Objective: a density of states near the Fermi level of 0.54 states/eV per atom ± 0.04 states/eV per atom among 14 crystals that contain rhodium. Method: WC in FLEUR MaX-R8.1, one candidate per run. Prior to these calculations, all structures had been relaxed with r2SCAN. The mean atomic mass is already known for all candidates and is listed as follows.

```
candidate     structure  mean atomic mass (u)
PdRh5             P-3m1                 103.5
Al3Rh5             Cmmm                  74.4
Rh3Si2            P-3m1                  73.0
NbCuRhRu           P4mm                  90.1
RhRu2              Cmcm                 101.7
Cu6RhIr           P-6m2                  84.6
NbAlRhRu           P4mm                  81.0
RhIr               Pmmm                 147.6
LaRh2Ge2         I4/mmm                  98.0
Cu7Rh             P-6m2                  68.5
Al2RhRu         Heusler                  64.5
Al2Rh      antifluorite                  52.3
TiCuRhW            P4mm                  99.5
NbCoAgRh           Pmmm                  90.7
```

The choice of candidates follows a trend seen earlier for crystals that contain rhodium. Where the mean atomic mass is higher, the density of states near the Fermi level is mostly higher as well.

The search begins with NbCuRhRu, for which the result is 0.43 states/eV per atom.

The value falls short of the target. Next is LaRh2Ge2, which has a higher mean atomic mass (98.0 u). Result: 0.55 states/eV per atom.

This crystal meets the target, and no further candidates need to be checked.